# Finding the strain along [001] under uniaxial stress at which SiO2 (Pna2_1) reaches a chosen band gap

Calculations with PBEsol in GPAW are used to find out which strain along [001] under uniaxial stress brings the band gap of SiO2 (Pna2_1) to 5.59 eV, to within 0.01 eV. It should be kept in mind that runs are possible only at 0, +1.2, +2.4 and +3.6 %.

A first run is made at 0 %, and it gives 5.65 eV.

Since the first result was too high and it came from the setting at the very end of the range, the search had to move in the only direction left. This led to +1.2 %, which gave 5.63 eV.

A linear estimate from the last two runs gives about +3.6 %. The next run is therefore made at +3.6 %, the nearest available setting, and gives 5.54 eV.

From the last two runs, a straight line would reach the target near +2.3 %. Since the nearest available setting is +2.4 %, the next run uses it and gives 5.59 eV.

This is within the tolerance of the target, so the search ends here.